## Setting biaxial strain in the (100) plane to obtain a target mean nearest-neighbour distance for Si4Ge2SnC3 (Imm2)

The question was which biaxial strain in the (100) plane gave Si4Ge2SnC3 (Imm2) a mean nearest-neighbour distance of 2.021 Å, within 0.001 Å. It was answered with calculations using r2SCAN+rVV10 in VASP. Calculations could be carried out only at -1, -0.5, 0, +0.5 and +1 %.

The search began at +0.5 %, which gave 2.028 Å.

The current value was too high, and stretching a crystal usually moves its atoms apart. Accordingly, 0 % was chosen as the next setting. Its run gave 2.025 Å.

A linear estimate from the last two runs put the target at about -0.67 %, so the next run was made at the nearest available setting, -0.5 %. It gave 2.022 Å.

The result lay close enough to the target of 2.021 Å, so the search stopped here.

The runs are tabulated below in the order in which they were performed.

```
strain (%),mean nearest-neighbour distance (Å)
0.5,2.028
0,2.025
-0.5,2.022
```